**Setting the band gap of Ga8Se5S3 (P3m1): a search over biaxial strain in the (0001) plane**

Calculations with PBE+D3(BJ) in the unnamed code determine the biaxial strain in the (0001) plane at which Ga8Se5S3 (P3m1) has a band gap of 1.51 eV, to within 0.03 eV. The available settings are limited to -4.5, -3, -1.5 and 0 %.

The search begins at 0 %, with a result of 0.85 eV. The first run used the setting at one end of the range, and its value came out too low. That leaves only the settings on one side, so -3 % is tried next. It gives 1.41 eV.

The step was in the right direction but too small. At -4.5 %, further along, the result is 1.50 eV. This meets the target of 1.51 eV within tolerance, so no further runs are needed.

All runs described above are listed below in the order performed.

| strain (%) | band gap (eV) |
|---|---|
| 0 | 0.85 |
| -3 | 1.41 |
| -4.5 | 1.50 |